Search among crystals of space group P-3m1 for a set formation energy

Which of 11 crystals of space group P-3m1 has a formation energy of -0.623 eV/atom, to within 0.030 eV/atom? Each candidate is calculated in turn with PBE+D3(BJ) in VASP 6.6.1.

Earlier calculations give the following mean nearest-neighbour distance for the candidates:

```json
[
  {"candidate": "NbMoS4", "mean nearest-neighbour distance (Å)": 2.43},
  {"candidate": "ZnCu2SiSe4", "mean nearest-neighbour distance (Å)": 2.32},
  {"candidate": "NbSnTe4", "mean nearest-neighbour distance (Å)": 2.88},
  {"candidate": "WMoSe4", "mean nearest-neighbour distance (Å)": 2.53},
  {"candidate": "TaMoS4", "mean nearest-neighbour distance (Å)": 2.43},
  {"candidate": "W2Se3S", "mean nearest-neighbour distance (Å)": 2.49},
  {"candidate": "BiTe", "mean nearest-neighbour distance (Å)": 3.10},
  {"candidate": "VMoS4", "mean nearest-neighbour distance (Å)": 2.37},
  {"candidate": "GeO2", "mean nearest-neighbour distance (Å)": 1.94},
  {"candidate": "Hf3V2Te10", "mean nearest-neighbour distance (Å)": 2.80},
  {"candidate": "InAuI4", "mean nearest-neighbour distance (Å)": 3.01}
]
```

Candidates are picked using a trend seen in earlier results for crystals of space group P-3m1, where a larger mean nearest-neighbour distance mostly goes with a higher formation energy.

1. The search starts with NbSnTe4, which gives -0.210 eV/atom.
2. This is too high, so a crystal with a smaller mean nearest-neighbour distance is tried next: WMoSe4, whose mean nearest-neighbour distance is 2.53 Å. It gives -0.616 eV/atom.

This is the crystal that matches -0.623 eV/atom, so the search finishes here.